At what share of P replaced by As would the density of states near the Fermi level of VP (NiAs type) reach 0.890 states/eV per atom, within 0.008 states/eV per atom? Calculations with optB88-vdW in CP2K were used to find out. Only a fixed set of settings was available for the simulations: 0, 33.3, 50, 83.3 and 100 %.

Starting at 50 %, the calculation returned 0.822 states/eV per atom.

Since the result fell short and a single run said nothing about the direction, 83.3 % was tried next. It gave 0.867 states/eV per atom.

Since the last step had not gone far enough, a run at 100 % followed. It gave 0.887 states/eV per atom.

This matched 0.890 states/eV per atom closely enough, and the search was complete.